At which strain along [1-100] under uniaxial stress does the mean nearest-neighbour distance of Hf2InC (P6_3/mmc) hit 2.4609 Å, within 0.0010 Å? We find out by running r2SCAN calculations in VASP 6.6.1. The choice is restricted to the settings we can actually run, which are -3, -2, -1 and 0 %.

We start at 0 % and get 2.4806 Å. So far the result is too high. We know that stretching a crystal usually moves its atoms apart, so that points to -1 % as the next setting. It gives 2.4703 Å.

The straight line through the two most recent runs hits the target around -1.9 %. At -2 %, the nearest available setting, we get 2.4603 Å. That is inside the tolerance, so the search stops here after three runs.